# Adjusting the share of Ta replaced by Cr to reach a set density of states near the Fermi level in Ta5NbC6 (Pmmm)

Using PBEsol in VASP, we determined the share of Ta replaced by Cr required for the density of states near the Fermi level of Ta5NbC6 (Pmmm) to equal 0.830 states/eV per atom within 0.020 states/eV per atom. Runs are available at 40, 60, 80 and 100 % and at no other settings.

The first calculation, at 80 %, gave 0.731 states/eV per atom.

The result lies below the target. To establish the trend, a second point was calculated at 40 %, giving 0.430 states/eV per atom.

The last two results, joined by a straight line, point to about 93 %. A calculation at the nearest available setting, 100 %, gave 0.829 states/eV per atom.

The result is within the tolerance, and no further runs were needed. In total the search took three runs.